The question is which of 11 films with (110) faces that contain hydrogen reaches an electron affinity of 2.019 eV within 0.100 eV. Calculations with PBE in GPAW address one candidate at a time.

For each candidate, the band gap is already available from earlier calculations. Values are listed below.

| candidate | crystal structure | film | band gap (eV) |
|---|---|---|---|
| Rb2KScH6(110) | Fm-3m | 9.7 Å | 2.66 |
| NaLiSiH6(110) | F-43m | 5.0 Å | 2.20 |
| KBH4(110) | F-43m | 9.5 Å | 5.29 |
| CsH(110) | CsCl type | 8.2 Å | 2.03 |
| Ge5Sn5H4(110) | – | 11 Å, H-capped, H at the surface | 0.33 |
| RbNaHI(110) | P4mm | 9.2 Å | 3.10 |
| InHO2(110) | Pmn2_1 | 13.6 Å | 1.39 |
| LiCuH2(110) | I-42d | 4.5 Å | 1.67 |
| Sn2H(110) | – | 9 Å, H-capped, H at the surface | 0.34 |
| NaH(110) | rock salt | 8.5 Å | 2.63 |
| Na4H3F(110) | P4/mmm | 9.6 Å | 3.44 |

Among films with (110) faces that contain hydrogen, a larger band gap mostly goes with a smaller electron affinity, according to earlier results. The search uses this. Candidate 1, LiCuH2(110): electron affinity 2.544 eV. A candidate with a larger band gap should bring the value down. The next one is NaLiSiH6(110), whose band gap is 2.20 eV, and it gives 2.745 eV. For NaLiSiH6(110) the result moved the wrong way. This shows that band gap alone does not determine the outcome. The search continues. A candidate with a larger band gap should bring the value down. The next one is RbNaHI(110), whose band gap is 3.10 eV, and it gives 1.471 eV. Linear estimate: target at band gap ≈ 2.71 eV. The closest remaining candidate, Rb2KScH6(110) at 2.66 eV, gives 2.038 eV. With a target of 2.019 eV, this crystal meets the criterion, and no further crystals are needed.